Finding the biaxial strain in the (10-10) plane that gives HfSi4GeN8 (R3m) a chosen mean nearest-neighbour distance

The question here is at which biaxial strain in the (10-10) plane the mean nearest-neighbour distance of HfSi4GeN8 (R3m) reaches 1.859 Å, to within 0.002 Å. We answer it with GFN1-xTB calculations in tblite. Keep in mind that the search is limited to the settings -3, -2, -1 and 0 %, because runs can only be carried out at these.

Our first calculation is at -1 %. The result is 1.880 Å. The result so far is too high. Since stretching a crystal usually moves its atoms apart, the next setting should lie on the side that corrects this, so we ran -3 %, which gave 1.859 Å. That is close enough to the target of 1.859 Å, and no further runs were needed. In total the search took two runs.